Looking through crystals of four elements for a target longitudinal speed of sound

Which of 12 crystals of four elements has a longitudinal speed of sound of 5.539 km/s, within 0.200 km/s? We calculate the longitudinal speed of sound with MACE-MPA-0 in MACE, one candidate at a time. The table below collects the mean nearest-neighbour distance of the candidates, taken from earlier calculations.

```
candidate	mean nearest-neighbour distance (Å)
ScAl2InO6 (P-3m1)	1.9389
Li2NbVO6 (Amm2)	1.8523
Mn5Co3NiPt (P4mm)	2.5274
Zn4Te2SeS (P3m1)	2.5132
CaCoSO (Cmcm)	2.2030
Ni2Pd4Ge2Sn (Pm)	2.4928
TiNbCN (P3m1)	2.1957
PdPt3Te5Se3 (R3)	2.6670
YAlIn2N4 (I-4)	2.0348
LiZr2InNi (Cmmm)	2.6567
In4CdAs4Se (R3m)	2.6677
Ga5SbAs2N2 (P1)	2.1701
```

For crystals of four elements, a larger mean nearest-neighbour distance has mostly gone together with a lower longitudinal speed of sound in earlier results, and this helps us decide which candidate to try.

The first candidate is In4CdAs4Se, with a longitudinal speed of sound of 3.763 km/s. The value lies below the target. We therefore choose a crystal with a smaller mean nearest-neighbour distance, namely CaCoSO (2.2030 Å), which gives 5.463 km/s. This crystal is the one we were looking for, so the search ends after two runs.